The strain along [100] under uniaxial stress at which Sc2InN3 (Immm) reaches the wanted volume per atom

Our aim was to tune the strain along [100] under uniaxial stress until the volume per atom of Sc2InN3 (Immm) came within 0.010 Å³ of 12.023 Å³. All runs were done in SevenNet with SevenNet-l3i5. The calculations could be done at -3.6, -2.4, -1.2 and 0 % only.

We started at 0 % and got 12.097 Å³. So far the value is too high. We know that stretching a crystal usually gives it more volume, so the next step was -2.4 %, which gave 11.949 Å³. The linear estimate from the last two runs is about -1.2 %. We used -1.2 %, the nearest available setting, which gives 12.023 Å³. We stopped here, since this result is within the tolerance. In total the search took three runs.

The table below lists all the runs described above, in the order in which they were made.

<table>
<tr><th>strain (%)</th><th>volume per atom (Å³)</th></tr>
<tr><td>0</td><td>12.097</td></tr>
<tr><td>-2.4</td><td>11.949</td></tr>
<tr><td>-1.2</td><td>12.023</td></tr>
</table>